### The density of YZrHf2 (Pmm2) as a function of strain along [001] under uniaxial stress, with a search for a target value

For YZrHf2 (Pmm2), I want the strain along [001] under uniaxial stress that puts the density at 9.394 g/cm³, within 0.009 g/cm³. The runs use PBEsol in the unnamed code. I could only run the calculations at 0, +1.2, +2.4 and +3.6 %.

I start at 0 %, which gives 9.453 g/cm³.

So far the result is too high, and stretching a crystal usually lowers its density. I therefore tried +1.2 % next and got 9.393 g/cm³. With this, the search is done. The result is within the tolerance, and it took two runs.